**A search over strain along [010] under uniaxial stress for a target density in SiGeN2O (P2_1)**

The question is at which strain along [010] under uniaxial stress the density of SiGeN2O (P2_1) reaches 3.668 g/cm³, within 0.005 g/cm³. We answer it with PBE calculations in VASP 6.6.1. No settings other than -2, -1, 0, +1 and +2 % can be used for a run.

The starting point is 0 %, with a result of 3.609 g/cm³. Known from physics: stretching a crystal usually lowers its density. With the current value too low, the search moves to -1 % and obtains 3.638 g/cm³. A straight line through the two latest points gives about -2.0 %. We run the nearest available setting, -2 %, and get 3.665 g/cm³. Since this value is within the tolerance, we stop here, after three runs.